The biaxial strain in the (0001) plane at which Re (hcp) reaches a chosen density of states near the Fermi level

The task is to find the biaxial strain in the (0001) plane at which Re (hcp) has a density of states near the Fermi level of 0.811 states/eV per atom, to within 0.010 states/eV per atom. The density of states near the Fermi level is calculated with PBEsol in Elk 10.4.9. Calculations can only be carried out at the following settings: -2.4, -1.2, 0, +1.2 and +2.4 %.

The first run, at −2.4 %, gives 0.729 states/eV per atom.

Next comes 0 %, which gives 0.783 states/eV per atom. It is chosen because the first run, made at the extreme setting, gave a value that was too low, so only settings on the opposite side are left to try.

A straight line through the last two runs reaches the target at about +1.2 %. The nearest available setting is +1.2 %, which gives 0.849 states/eV per atom.

The search ends without a match. The results for 0 % and +1.2 %, which sit next to each other among the available settings, lie on either side of 0.811 states/eV per atom, and neither is within the tolerance. The best of them is 0 % with 0.783 states/eV per atom. A straight line between them meets the target near +0.5 %.

Here are all the runs in the sequence in which they were done.

```
strain (%),DOS within 0.2 eV of the Fermi level (states/eV per atom)
-2.4,0.729
0,0.783
1.2,0.849
```